## The effective hole mass of PbO (single layer) as a function of biaxial strain in its plane

The question here is which biaxial strain in its plane gives PbO (single layer) an effective hole mass of 1.52 mₑ, within 0.01 mₑ, and we settled it with PBEsol calculations in Quantum ESPRESSO. The available runs are restricted to 0, +0.5, +1 and +1.5 %, and intermediate settings were not computed.

A first calculation at 0 % yields 1.37 mₑ. With the first run at an extreme setting giving too low a value, there was only one way to go, and +0.5 % was run next, giving 1.42 mₑ.

By a linear estimate from the last two results the target lies near +1.50 %, so the next run was at +1.5 %, the closest available, giving 1.51 mₑ. That is close enough to the target, 1.52 mₑ, and the search stops here after three runs.

The table below lists all runs described above, in the order in which they were made.

| strain (%) | hole mass (mₑ) |
|---|---|
| 0 | 1.37 |
| 0.5 | 1.42 |
| 1.5 | 1.51 |